The question here is at which strain along [001] under uniaxial stress the Fermi velocity of Pt2Si (I4/mmm) reaches 11.05 ×10⁵ m/s, within 0.02 ×10⁵ m/s. Calculations with LDA in GPAW answer it. One thing to be aware of is that the setting cannot be varied freely. Runs are possible at 0, +0.5, +1 and +1.5 % and at no other values.

I started at +1.5 %, which gives 11.11 ×10⁵ m/s. Starting at an extreme setting has a useful consequence here: the value was too high, so every remaining candidate lies on the same side. The next run used +1 % and returned 11.04 ×10⁵ m/s. That is within the tolerance, so the search stops here.